The aim of this part of the work was to locate the pressure for which the lattice parameter a of Na2SnPbO4 (P-6m2) equals 3.862 Å within a tolerance of 0.008 Å. The calculations were carried out with SevenNet-l3i5 in SevenNet. Since runs are possible only at 0, 2.5, 5 and 10 GPa, the answer is restricted to these values.

Starting at 0 GPa, we obtain 4.022 Å. It is known that pressure usually shortens the lattice parameters. As the current result was too high, this pointed to 5 GPa as the next setting, and the run there gave 3.933 Å. A straight line through the last two results reaches the target at about 9.0 GPa. The nearest available setting is 10 GPa, which gives 3.867 Å. With 3.867 Å at 10 GPa, the target is met, and the search was completed in three runs.